## Finding the right strain along [0001] under uniaxial stress for a chosen mean nearest-neighbour distance in Cd2SeS (P3m1)

At which strain along [0001] under uniaxial stress does the mean nearest-neighbour distance of Cd2SeS (P3m1) reach 2.5819 Å, give or take 0.0005 Å? Calculations with PBE in SIESTA can answer that. Results can be obtained for -1.5, -0.75, 0, +0.75 and +1.5 % and nothing in between.

The first run, at -1.5 %, gives 2.5803 Å. The value so far is too low. Since stretching a crystal usually moves its atoms apart, the next setting to try is -0.75 %, which gives 2.5821 Å. With this result inside the tolerance, the search is complete after two runs.